We search 12 crystals that contain zinc for an effective hole mass of 1.516 mₑ, within 0.080 mₑ, calculating one candidate after another with mBJ as implemented in VASP 6.6.1. The geometries were taken from an earlier relaxation carried out with r2SCAN. From earlier calculations, we have the following values of minimum direct gap for the candidates.

```
candidate   structure  minimum direct gap (eV)
Mg3Zn2CdS6         Pm                     3.68
Zn3BeSeS3         R3m                     3.73
Zn3CdHgSe5       Imm2                     1.72
Zn5Te4Se           Cm                     2.31
Zn6Te5S          P31m                     2.24
ZnHgTeS          P3m1                     0.37
Mg4ZnHgO6       P-3m1                     2.00
Zn4CdS5          P3m1                     2.81
MgZn4O5        P6_3mc                     2.90
CsLiZnF4       P4/mmm                     7.79
Zn3Te2S        Cmc2_1                     2.79
Mg2ZnO3         P-6m2                     4.21
```

Earlier work on crystals that contain zinc suggests a helpful rule for them: where the minimum direct gap is larger, the effective hole mass is mostly larger as well. This guides the choice.

Our first calculation, for Zn6Te5S, yields 0.391 mₑ. With the result below the target, we try Mg2ZnO3, whose minimum direct gap of 4.21 eV is larger. Its result is 2.696 mₑ. A straight line through the last two results puts the target at a minimum direct gap of about 3.20 eV. Of the remaining candidates, MgZn4O5 (2.90 eV) comes closest, and it gives 1.467 mₑ. This is the crystal we were looking for, so the search stops here.